This search targets a mean nearest-neighbour distance of 1.8531 Å, within 0.0005 Å, for Ge3N4 (P31c), varying the strain along [0001] under uniaxial stress. All runs use PBE in VASP. Calculations are available only at the following settings: -1, 0, +1 and +2 %.

Starting at +2 %, the calculation returns 1.8553 Å.

It is known that stretching a crystal usually moves its atoms apart. As the value was too high, the search moved to +1 %, and the result was 1.8534 Å.

The result agrees with the target of 1.8531 Å within the tolerance, so no further runs were made.